Calculations with PBEsol in VASP 6.6.1 determine at which biaxial strain in the (001) plane the volume per atom of Be2C (antifluorite) reaches 6.98 Å³, to within 0.04 Å³. Only the settings -3, -1.5, 0, +1.5 and +3 % can be computed.

Starting at -1.5 %, the value is 6.51 Å³. It is known that stretching a crystal usually gives it more volume. The value so far is too low, so the search continues with +1.5 %, which yields 6.89 Å³. Right direction, not far enough. The run at +3 % gives 7.10 Å³. The search ends without a match. The neighbouring settings +1.5 % and +3 % give results on either side of 6.98 Å³, both outside the tolerance. +1.5 % comes closest, with 6.89 Å³. Linear interpolation puts the target at about +2.1 %.